Among 11 films that contain titanium, we look for a density of states near the Fermi level of 0.379 states/eV per atom, allowing a tolerance of 0.020 states/eV per atom. The density of states near the Fermi level is computed with PBE in VASP, one candidate at a time. For each candidate, the mean nearest-neighbour distance from earlier calculations is given in the table below.

| candidate | crystal structure | film | mean nearest-neighbour distance (Å) |
|---|---|---|---|
| TiNiSi4(11-20) | R-3m | 5.5 Å | 2.35 |
| TiVC2(10-10) | R-3m | 5.2 Å | 1.93 |
| ZrTiN2(110) | P4/mmm | 11.1 Å | 2.17 |
| TiAlCo2(110) | P4/mmm | 8.3 Å | 2.46 |
| TiAl(11-20) | WC type | 8.6 Å | 2.74 |
| TiTa3(010) | Cmmm | 7.0 Å | 2.78 |
| Zr2TiN3(10-10) | P-3m1 | 11.0 Å | 2.12 |
| TiV3Co3Si2(110) | – | 12 Å, Ti at the surface | 2.32 |
| Ti4NbN5(001) | Immm | 22.8 Å | 2.09 |
| TiTaRu2(110) | – | 9 Å, Ru at the surface | 2.63 |
| TiPtSi2(100) | Pmn2_1 | 5.3 Å | 2.48 |

Earlier results for films that contain titanium show a tendency for the density of states near the Fermi level to be higher when the mean nearest-neighbour distance is larger. This is used to guide the selection.

Starting with TiAl(11-20), we obtain a density of states near the Fermi level of 0.925 states/eV per atom. The value exceeds the target, so we turn to a smaller mean nearest-neighbour distance and calculate TiV3Co3Si2(110) (2.32 Å), which yields 0.426 states/eV per atom. The result lies above the target. Moving to a smaller mean nearest-neighbour distance, we calculate ZrTiN2(110) (mean nearest-neighbour distance 2.17 Å) and find 0.425 states/eV per atom. Because this is too high, the search moves to Zr2TiN3(10-10), a crystal with a smaller mean nearest-neighbour distance of 2.12 Å. Its result is 0.388 states/eV per atom. This crystal is therefore the one that was sought, and the search ends after four runs.